### Screening crystals of space group Pm for a target formation energy

The goal is a formation energy of -0.966 eV/atom, within 0.030 eV/atom, among 11 crystals of space group Pm. The candidates are calculated one by one with SevenNet-0+D3(BJ) in SevenNet.

For each candidate, the volume per atom is known from earlier work, and the table below summarises it.

```json
[
  {"candidate": "MgHg3Te4", "volume per atom (Å³)": 34.693},
  {"candidate": "MgHg3O4", "volume per atom (Å³)": 16.291},
  {"candidate": "MgHg3S4", "volume per atom (Å³)": 25.078},
  {"candidate": "W4Te3S5", "volume per atom (Å³)": 20.209},
  {"candidate": "Mo4Te3Se5", "volume per atom (Å³)": 22.015},
  {"candidate": "HfTiBrN2Cl", "volume per atom (Å³)": 18.569},
  {"candidate": "Al2InN3", "volume per atom (Å³)": 12.085},
  {"candidate": "MgHg3Se4", "volume per atom (Å³)": 28.687},
  {"candidate": "Bi2Sb2TeSe2S3", "volume per atom (Å³)": 26.439},
  {"candidate": "Mo4TeSe7", "volume per atom (Å³)": 20.739},
  {"candidate": "AlGaBP3", "volume per atom (Å³)": 16.930}
]
```

Earlier results for crystals of space group Pm show that those with a larger volume per atom mostly have a higher formation energy, and this guides which candidate to try next. A first calculation for AlGaBP3 gives a formation energy of -0.299 eV/atom. That is too high, so a crystal with a smaller volume per atom is next: Al2InN3, whose volume per atom is 12.085 Å³. It gives -0.952 eV/atom. This crystal meets the tolerance, and the search closes after two runs.